For AlInO3 (R32), the biaxial strain in the (10-10) plane giving a band gap of 2.427 eV, within 0.004 eV, was sought. The runs used PBE in VASP. Runs were available for -3.6, -2.4, -1.2 and 0 %, and only for these.

The search began at 0 %, which gave 2.350 eV. Next came -2.4 %, which gave 2.429 eV. It was chosen because the first run, made at an extreme setting, had given a value that was too low, leaving settings on one side only. Since this met the target within the tolerance, the search was complete after two runs.